Screening crystals that contain oxygen for a target band gap

Candidates: 9 crystals that contain oxygen. Target band gap 4.5 eV ± 0.1 eV. One calculation per candidate, G0W0@PBE, VASP. Structures relaxed beforehand with PBEsol.

Listed below: candidates and mean atomic mass (known beforehand).

| candidate | structure | mean atomic mass (u) |
|---|---|---|
| HfTiO4 | I4_1md | 48 |
| Hf3TiO8 | P-43m | 59 |
| ZnSiO3 | R-3 | 28 |
| SiGe3O8 | Immm | 31 |
| ZrHfGe2O6 | R3m | 51 |
| HfSi2SnO8 | Immm | 40 |
| ZnCdC2O6 | R-3 | 30 |
| Sc3GaO6 | R3 | 30 |
| KSrCO3F | P-6m2 | 29 |

Earlier results for crystals that contain oxygen show that a higher mean atomic mass mostly goes with a smaller band gap. This guides the choice of candidates here.

1. Start with ZnSiO3: 6.1 eV.
2. Too high, so the search moves to a higher mean atomic mass. HfTiO4, with 48 u, gives 3.9 eV.
3. Linear estimate puts the mean atomic mass at about 43 u, so HfSi2SnO8 (40 u) is next. It gives 4.5 eV.

Accepted as the crystal looked for. Total: three runs.